Search over pressure for the lattice parameter b of Ga2In2SbAs2P (C2)

Question: at which pressure does the lattice parameter b of Ga2In2SbAs2P (C2) reach 5.89 Å, within 0.01 Å? The answer is obtained from PBEsol calculations in GPAW 26.7.0. Calculations are available only at 0, 2, 4 and 6 GPa.

At 0 GPa, the calculation yields 5.95 Å.

It is known that pressure usually shortens the lattice parameters. As the value so far is too high, the search continued with 2 GPa. The result was 5.89 Å.

This is within the tolerance of the target, and the search ends.